The aim was an electron affinity of 5.215 eV for GeSn3S8 (single layer), with a tolerance of 0.010 eV, reached by varying the strain along a shortest lattice vector under uniaxial stress. All runs were done in VASP at the HSE06 level. The geometries used here came from an earlier relaxation with PBEsol. Runs were available for 0, +1, +2 and +3 %, and only for these.

Starting at 0 %, the calculation returned 5.133 eV.

The value from the first run was too low. That run had used an extreme setting, so all remaining settings lay on one side of it, and +2 % came next, giving 5.282 eV.

The straight line through the last two points crossed the target at about +1.1 %. At +1 %, the nearest setting, the result was 5.211 eV.

With this the target of 5.215 eV was met within the tolerance, and the search stopped.